Finding a crystal with a target elastic constant C11 among crystals of space group R3m that contain nitrogen

Our target is an elastic constant C11 of 404.63 GPa, with a tolerance of 10.00 GPa, somewhere among 13 crystals of space group R3m that contain nitrogen. We calculate the candidates one by one with MACE-MPA-0 in MACE. The table below lists the formation energy of every candidate, as known from earlier calculations.

| candidate | formation energy (eV/atom) |
|---|---|
| Al5P4N | -0.6216 |
| In8As4P3N | -0.1376 |
| Al4SbAs2N | -0.3107 |
| TaWCN | -0.4685 |
| HfV4CN4 | -1.0571 |
| Ga8As4P3N | -0.3045 |
| HfTi4Cr2N7 | -1.3710 |
| Al8As4P3N | -0.5356 |
| Ga7BiAs3N3 | -0.0767 |
| ZrNbSiN | -0.8460 |
| YSc3AlN5 | -1.6798 |
| AlB3P2N2 | -0.5090 |
| TiAlCN | -0.8293 |

Earlier results for crystals of space group R3m that contain nitrogen show that those with a higher formation energy mostly have a lower elastic constant C11. This guides which candidate to try next.

Our first calculation, for Al5P4N, gives an elastic constant C11 of 151.95 GPa.

The result is below the target. We move to a crystal with a lower formation energy, HfTi4Cr2N7 at -1.3710 eV/atom, and obtain 398.05 GPa.

Its result is within the tolerance, so the search stops here with this crystal as the answer.